## Pressure required for a target lattice parameter c in MgCu2SiO4 (P-3m1)

We want to find the pressure that brings the lattice parameter c of MgCu2SiO4 (P-3m1) to 11.4765 Å, within 0.0040 Å. The lattice parameter c is calculated with SevenNet-0, using SevenNet 0.13.0. Runs are possible at 0, 3, 6 and 9 GPa and at no other setting.

We start at 0 GPa, which gives 11.5011 Å.

With the result too high, the choice of the next setting follows from the fact that pressure usually shortens the lattice parameters. Running 3 GPa gives 11.4783 Å.

The value falls within the tolerance of the target, which completes the search in two runs.